**Choosing a crystal with a set mean nearest-neighbour distance from a group of crystals of four elements**

The question was which of 8 crystals of four elements would reach a mean nearest-neighbour distance of 2.15 Å, to within 0.02 Å. To answer it, the mean nearest-neighbour distance was calculated for one candidate after another with MACE-MPA-0, using MACE. The known mean atomic mass of the candidates is listed in the next table.

```
candidate	structure	mean atomic mass (u)
Al2GaIn3Sb6	P-4m2	99.9
Al2GaIn3As6	P-4m2	76.5
Mg2CdHgTe4	Cm	109.0
La2TiBiO6	P4/mmm	63.1
Sc2AlInN4	Cm	36.0
ScCr2CuS4	P4/mmm	42.6
Zr2HfSnS8	I-4	61.3
ZrHfN2O	I4mm	62.7
```

For crystals of four elements, earlier results had shown that a higher mean atomic mass mostly went with a larger mean nearest-neighbour distance. The next candidate was chosen with this in mind.

For the first candidate, ScCr2CuS4, the mean nearest-neighbour distance was 2.36 Å. This was too high, so a crystal with a lower mean atomic mass was chosen next: Sc2AlInN4, whose mean atomic mass was 36.0 u. It gave 2.16 Å. At 2.16 Å, Sc2AlInN4 was close enough to 2.15 Å, and the search was complete after two runs.